We want the density of W3MoSi8 (C2/m) at 8.58 g/cm³, within 0.03 g/cm³. Calculations with MACE-MPA-0 in MACE 0.3.16 tell us which biaxial strain in the (001) plane achieves this. We restrict the search to -1.5, 0, +1.5 and +3 %, since these are the only settings at which a run is possible.

A first calculation at 0 % gives 8.93 g/cm³. The last value is too high, and stretching a crystal usually lowers its density. So we step to +1.5 %, where the calculation returns 8.74 g/cm³. A linear estimate from the last two runs points to about +2.8 %. We run at +3 %, the closest setting we have, and get 8.57 g/cm³. With this value inside the tolerance, the search is complete after three runs.

Here are all the runs from this section, in the order we carried them out.

| strain (%) | density (g/cm³) |
|---|---|
| 0 | 8.93 |
| 1.5 | 8.74 |
| 3 | 8.57 |